At what biaxial strain in the (110) plane does the band gap of ZnTe (zinc blende) come to 1.17 eV, within 0.01 eV? I answered this with PBEsol calculations in the unnamed code. For this part of the report, the only settings that could be modelled were 0, +0.5, +1 and +1.5 %.

Starting at 0 % gives a value of 1.24 eV.

The first run used the setting at one end of the available range, and the value it gave was too high. This meant that only the settings on one side of it were left to try, so the next run used +0.5 %, which gave 1.17 eV.

As this falls within the tolerance, no further runs were needed.